We calculate the volume per atom of KI (rock salt) with PBEsol in VASP at several values of the share of I replaced by H until it equals 32.3 Å³ within 1.0 Å³. The search is restricted to the settings 0, 25, 50, 75 and 100 %.

Start at 0 %, which gives 43.1 Å³. Since the first run, at an end setting, already gave a value that is too high, only one side is left. Next: 25 %, giving 40.5 Å³.

Still short of the target, so the next run goes further, to 50 %, and gives 37.0 Å³. The last two runs, joined by a straight line, point to about 84 %. At 75 %, the closest available, the result is 31.8 Å³. This is within the tolerance of the target, so the search ends.

Each run described so far appears below, first to last.

```
share replaced (%),volume per atom (Å³)
0,43.1
25,40.5
50,37.0
75,31.8
```